Maximum atomic spin moment among crystals that contain rhodium

We search 10 crystals that contain rhodium for a maximum atomic spin moment of 4.15 μB, within 0.20 μB. The calculations use PBE+U in VASP. One candidate is done at a time.

Below is the volume per atom for each candidate, taken from earlier calculations.

\begin{tabular}{lrr}
\hline
candidate & structure & volume per atom (Å³) \\
\hline
GdIn2Rh4Ge4 & I-42m & 19.1 \\
VCoRhO4 & Imma & 11.2 \\
Gd2Al9RhIr2 & Cmcm & 17.0 \\
LiNi2Rh3O8 & Cm & 11.0 \\
GdAl2Rh4Ge4 & I-42m & 17.9 \\
Eu2In6RhPb2 & P4/mmm & 26.7 \\
EuRh2Si & P6\_3/mmc & 17.8 \\
Gd2Rh12As7 & P-3 & 16.1 \\
EuRh6Pb6 & Cmcm & 20.6 \\
VRhO3 & R3c & 10.8 \\
\hline
\end{tabular}

The choice rests on earlier results for crystals that contain rhodium. In these, the volume per atom and the maximum atomic spin moment mostly rise together.

Start with LiNi2Rh3O8. Result: 1.79 μB. Since the result is too low, the next candidate has a larger volume per atom. This is Gd2Rh12As7, with 16.1 Å³. Its result: 6.89 μB. The last result is too high. So a crystal with a smaller volume per atom is next: VCoRhO4, with 11.2 Å³. It gives 2.66 μB. After three runs, no crystal was found. The wanted crystal should have a volume per atom from 11.2 Å³ to 16.1 Å³. This follows from the results and from the rule that guided the search. None of the remaining candidates falls in that window. The nearest value came from VCoRhO4: 2.66 μB.